### Finding the shear strain between [110] and [001] at which TiO2 (rutile) reaches a target mean nearest-neighbour distance

The task is to tune the shear strain between [110] and [001] for TiO2 (rutile) until its mean nearest-neighbour distance is 1.940 Å, give or take 0.001 Å. Each run is a PBEsol calculation in VASP 6.6.1. Only 0, +1.8, +3.6 and +5.4 % can be used as settings.

We start at 0 %. The result is 1.944 Å.

The first run used the setting at one end of the range, and its value came out too high. Only settings on one side remain, so +3.6 % is next. It gives 1.936 Å.

The linear estimate from the last two runs is about +1.8 %. We take +1.8 %, the closest available setting. The result is 1.940 Å.

The tolerance is met, and no further run is needed.